## Finding the pressure at which ZnGeSeC (I2_12_12_1) reaches a target mean nearest-neighbour distance

To locate the pressure at which ZnGeSeC (I2_12_12_1) attains a mean nearest-neighbour distance of 2.0747 Å within 0.0050 Å, we performed PET-OMat-S+D3(BJ) calculations in UPET 0.3.1 at several settings. Runs are available at 0, 5, 10 and 20 GPa and at no other setting.

The search opens with a run at 0 GPa, which gives 2.1043 Å. As the current result is too high and pressure usually brings the atoms closer together, the search continues on the side this indicates, with 10 GPa. That run gives 2.0484 Å. Drawing a straight line through the two most recent results, we estimate that the target is reached near 5.3 GPa. We therefore run at 5 GPa, the closest available setting, and obtain 2.0737 Å. That is close enough to the target, so the search stops at this point, having taken three runs.

Below, the runs are listed one by one in the order in which they were made.

| pressure (GPa) | mean nearest-neighbour distance (Å) |
|---|---|
| 0 | 2.1043 |
| 10 | 2.0484 |
| 5 | 2.0737 |